The question is which biaxial strain in the (001) plane gives BaSn2PbO6 (Amm2) a density of 7.84 g/cm³, to within 0.02 g/cm³. I answered it with PET-OMat-S calculations in UPET. Runs are only available at -1.6, -0.8, 0, +0.8 and +1.6 %.

Starting at -1.6 %: 7.92 g/cm³.

So far the result is too high. Because stretching a crystal usually lowers its density, the setting moves to 0 %, which gives 7.75 g/cm³.

A straight line through the last two runs reaches the target at about -0.85 %. The nearest available setting is -0.8 %, which gives 7.84 g/cm³.

That is close enough, so the search stops after three runs.